## Computational screening of crystals of space group Cm by Debye temperature

We seek, among 12 crystals of space group Cm, a crystal whose Debye temperature equals 362 K to within 10 K. Each candidate is computed in turn with MACE-MPA-0+D3(BJ) in MACE. Previously calculated values of the mean nearest-neighbour distance for all candidates are collected in the table that follows.

| candidate | mean nearest-neighbour distance (Å) |
|---|---|
| Y2Al3GaN6 | 1.958 |
| MgZn4CdO6 | 1.993 |
| Ba2CuAgO3 | 2.080 |
| Rb2KNaS6 | 2.507 |
| HfIn4Si2GeO14 | 1.805 |
| TaNb3N4O4 | 1.956 |
| Ba2Zr3HfSn2O12 | 2.173 |
| Y4S5O | 2.529 |
| AlGa2InS6 | 2.322 |
| Ag2HgSiTe3Se | 2.530 |
| MnCdSe2 | 2.560 |
| Sc2SiSnO7 | 1.827 |

Within crystals of space group Cm, previous results link a larger mean nearest-neighbour distance mostly to a lower Debye temperature. The next candidate is chosen with this in mind. First in line is MnCdSe2, with a Debye temperature of 163 K. Next is Ba2CuAgO3, whose mean nearest-neighbour distance of 2.080 Å is smaller. Its result is 207 K. A smaller mean nearest-neighbour distance is needed, and Sc2SiSnO7 (1.827 Å) is calculated next, returning 483 K. Linear estimation from the latest pair suggests a mean nearest-neighbour distance near 1.938 Å, so TaNb3N4O4 (1.956 Å) is next, yielding 428 K. Next is MgZn4CdO6, whose mean nearest-neighbour distance of 1.993 Å is larger. Its result is 365 K. With this, the crystal sought is found after five runs.